Among 13 crystals of space group R3m, a crystal with a minimum optical phonon frequency of 71.04 cm⁻¹, within 4.00 cm⁻¹, is sought. Candidates are calculated one after another with PBE, using GPAW 26.7.0.

The table below lists the volume per atom of each candidate, as obtained in earlier calculations.

| candidate | volume per atom (Å³) |
|---|---|
| LiBSe2 | 18.55 |
| K4BeAsP | 33.69 |
| InCuSeS | 23.50 |
| LiBS2 | 15.40 |
| Mg2PCl | 25.94 |
| LiGaSe2 | 24.19 |
| BeGeAs2 | 20.42 |
| HfSiC2 | 13.38 |
| LiGaAsI | 27.92 |
| Li4Mg2GaAu | 17.24 |
| ZnHgS2 | 23.39 |
| In2SbP | 31.01 |
| GaSbAs2 | 30.15 |

Among crystals of space group R3m, earlier results indicate that a larger volume per atom mostly goes with a lower minimum optical phonon frequency. The search uses this as a guide.

The search starts with HfSiC2, for which the calculation gives 130.06 cm⁻¹. The result lies above the target. Moving to a larger volume per atom, the next candidate is LiGaSe2 (24.19 Å³), which gives 52.91 cm⁻¹. On a linear estimate from the last two results, the target corresponds to a volume per atom of about 21.65 Å³. The nearest remaining candidate is BeGeAs2, with 20.42 Å³. It gives 73.15 cm⁻¹. The result matches the target of 71.04 cm⁻¹ within the tolerance, so this crystal is the one sought, found after three runs.